### Looking for the right maximum atomic spin moment among crystals that contain palladium

The search here runs through 9 crystals that contain palladium, looking for a maximum atomic spin moment of 3.358 μB within 0.100 μB. Each candidate is calculated in turn with LAK, using VASP 6.6.1. These values rest on structures that had already been relaxed with a different method, PBE.

Previous calculations supply the density of states near the Fermi level for all of the candidates, collected here.

| candidate | DOS within 0.2 eV of the Fermi level (states/eV per atom) |
|---|---|
| MnPdAs (P-62m) | 0.28 |
| CoPd (WC type) | 0.94 |
| Ni7Pd (Fm-3m) | 0.92 |
| Fe5Pd3Pt2 (R-3m) | 0.82 |
| Co2PdRuGe2 (P-6m2) | 1.01 |
| Fe2Ag3Pd3 (P4mm) | 0.78 |
| NiPd (P4/mmm) | 1.12 |
| VPd3 (I4/mmm) | 0.78 |
| Fe2Ni3Pd2Ru (Pmm2) | 0.48 |

Guided by earlier results for crystals that contain palladium, the search relies on the finding that those with a higher density of states near the Fermi level mostly show a smaller maximum atomic spin moment.

1. The first candidate is Co2PdRuGe2, and its maximum atomic spin moment comes out as 1.966 μB.
2. To bring the value up, a crystal with a lower density of states near the Fermi level is chosen: Fe2Ag3Pd3, at 0.78 states/eV per atom. It gives 3.493 μB.
3. A linear estimate aims at a density of states near the Fermi level of about 0.80 states/eV per atom, and Fe5Pd3Pt2, at 0.82 states/eV per atom, is the nearest candidate remaining. It gives 3.398 μB.

That matches the target of 3.358 μB, so this crystal is the one sought.